**Notes on share of Co replaced by Pd and the target density of Co (hcp)**

Question: at which share of Co replaced by Pd does the density of Co (hcp) reach 9.963 g/cm³, within 0.100 g/cm³? Calculations with SevenNet-0 in SevenNet 0.13.0 are used to find out. Calculations are limited to 0, 37.5, 50, 75 and 100 %.

Beginning with 50 %, the value comes out at 10.197 g/cm³. Since the value is too high and the trend is unknown, a test run follows at 75 %: 10.767 g/cm³. Straight-line estimate: 40 %. The run at 37.5 %, nearest to it, yields 9.900 g/cm³. Close enough to 9.963 g/cm³. Stopped after three runs.

All runs described above are listed below in the order they were made.

<table>
<tr><th>share replaced (%)</th><th>density (g/cm³)</th></tr>
<tr><td>50</td><td>10.197</td></tr>
<tr><td>75</td><td>10.767</td></tr>
<tr><td>37.5</td><td>9.900</td></tr>
</table>